## Reaching a wanted band gap in AlGa2P3 (I-4m2) by adjusting the pressure

For AlGa2P3 (I-4m2), we look for the pressure that brings the band gap to 2.12 eV, allowing a deviation of 0.01 eV, and we do so by running G0W0@PBE calculations in VASP. All crystal structures had first been relaxed with PBE, and the calculations were then carried out on those structures. Here the choice is limited: a run can be performed at 0, 2, 4 and 8 GPa, and at no other setting.

The search opens with a run at 4 GPa, which gives 2.19 eV. Since the result is too high and one point does not reveal the direction, we try 2 GPa next and obtain 2.22 eV. The straight line through the two most recent runs crosses the target at about 8.7 GPa. Taking the closest available setting, 8 GPa, we find 2.12 eV. With 2.12 eV at 8 GPa, the target of 2.12 eV is reached, and the search ends after three runs.